The aim is to find the strain along [100] under uniaxial stress that gives ZrO2 (P4_2/nmc) a band gap of 7.222 eV, within 0.007 eV. This is worked out with a series of calculations using GLLB-SC in GPAW. The atomic positions and cell shapes come from an earlier relaxation with PBEsol. Runs are possible at -1, 0, +1 and +2 %, and at no other settings.

A first calculation at 0 % yields 7.204 eV. It is too low so far, but one run alone cannot tell us which way to move. A second run at +1 % gives 7.147 eV.

That step went the wrong way, so the next run is on the other side, at -1 %. It gives 7.224 eV. That is within the tolerance, so the search ends here after three runs. If we interpolate between the runs, exactly 7.222 eV falls at about -0.90 %.